# Worked solution: a target mean nearest-neighbour distance among crystals of three elements

I want to find, among 16 crystals of three elements, one with a mean nearest-neighbour distance of 2.7092 Å within 0.0300 Å. Each candidate is calculated separately with PBEsol in VASP 6.6.1. Below is the mean atomic mass of every candidate, known before the search.

| candidate | structure | mean atomic mass (u) |
|---|---|---|
| MnZnTe2 | Cm | 93.88 |
| AgSnF6 | P-1 | 42.57 |
| AlGa2Co2 | P-3m1 | 56.86 |
| Si3Ge4Pb | P-4m2 | 72.75 |
| Ca2ZnAs2 | I4/mmm | 59.08 |
| Al3InCu2 | Fmm2 | 53.81 |
| Cd5HgS6 | Cm | 79.58 |
| CdPbSe2 | R3m | 119.39 |
| Ni2AgAu | Pmm2 | 105.56 |
| SrHfO3 | Imma | 62.82 |
| Al7BN8 | Cm | 19.48 |
| HfTa3Si4 | Pmm2 | 104.21 |
| Co2NiPd | P2_1/m | 70.74 |
| Li6SeS2 | I4/mmm | 20.53 |
| Ta3W2C5 | R-3m | 97.06 |
| SrSiSb2 | P3m1 | 89.81 |

In earlier results for crystals of three elements, the mean nearest-neighbour distance is mostly larger when the mean atomic mass is higher. This tells me which candidate to try.

First I calculate Ta3W2C5: 2.1916 Å. The value is too low, so the next candidate is CdPbSe2, with a higher mean atomic mass of 119.39 u. It yields 2.7097 Å. This crystal is the answer, and I need no further candidates.